Search over strain along [001] under uniaxial stress for the wanted volume per atom of TiO2 (I4_1/amd)

We want the strain along [001] under uniaxial stress at which the volume per atom of TiO2 (I4_1/amd) comes to 11.43 Å³, give or take 0.01 Å³, and we are finding it with PBEsol in Quantum ESPRESSO. Only -2.4, -1.2, 0, +1.2 and +2.4 % are open to us as settings for the runs.

We started at 0 % and got 11.33 Å³. Our current value is too low, and stretching a crystal usually gives it more volume. That tells us which side to search, so the next setting was +1.2 %, giving 11.39 Å³.

From the last two points, a straight line hits the target at roughly +2.0 %. The closest setting on offer is +2.4 %, with a result of 11.44 Å³. This is close enough to the target of 11.43 Å³, and we stop after three runs.